The target is a volume per atom of 15.34 Å³ for Pt (fcc), with a tolerance of 0.06 Å³. The setting varied is share of Pt replaced by Ir, and each point is calculated with PET-OMat-S in UPET 0.3.1. The accessible settings are limited to 0, 25, 50, 75 and 100 %.

The search begins at 100 %, with a result of 14.51 Å³. Since the first run, at the extreme setting, came out too low, the search can only move in one direction. 75 % comes next and gives 14.76 Å³. A linear estimate from the last two points gives about 17 %. The closest setting available, 25 %, gives 15.35 Å³. This is within the tolerance, so the search ends after three runs.